I wanted one of 13 crystals that contain platinum with a Fermi velocity of 6.289 ×10⁵ m/s, within 0.200 ×10⁵ m/s. The candidates were calculated one by one with PBEsol in VASP.

These are the volume per atom values from earlier calculations, one per candidate:

| candidate | structure | volume per atom (Å³) |
|---|---|---|
| PtGe2 | fluorite | 18.0 |
| TiCoCuPt | Pmmm | 12.7 |
| AlCuPtRh | F-43m | 13.7 |
| CoPtIrRu | P4mm | 13.3 |
| AlNiAgPt | F-43m | 14.0 |
| FeNi2Pt | Cmmm | 12.0 |
| PtRuW2 | Pmm2 | 14.8 |
| CoPtSiGe | P4mm | 13.4 |
| GaInPt | half-Heusler | 19.6 |
| PtMo | WC type | 15.0 |
| NbPtSi2 | Pmmm | 14.4 |
| TiCu2Pt | Heusler | 13.2 |
| Al2CuPt | P2/m | 13.9 |

Among crystals that contain platinum, the earlier data show volume per atom and Fermi velocity mostly rising together: a larger volume per atom usually means a higher Fermi velocity. The choice of candidates follows that. CoPtSiGe comes first, at 3.358 ×10⁵ m/s. That's below the target. Next is PtRuW2, whose volume per atom is larger at 14.8 Å³, and it gives 4.294 ×10⁵ m/s. A straight line through the last two results puts the target at a volume per atom of about 17.8 Å³. Of the candidates left, PtGe2 is closest (18.0 Å³), and it gives 7.457 ×10⁵ m/s. That's above the target. Next is PtMo, whose volume per atom is smaller at 15.0 Å³, and it gives 5.702 ×10⁵ m/s. After four runs, I have to report that the search came up empty. The results and the search rule both point to a volume per atom somewhere between 15.0 Å³ and 18.0 Å³, and there's no untried candidate in that interval. PtMo's value of 5.702 ×10⁵ m/s was the nearest we got.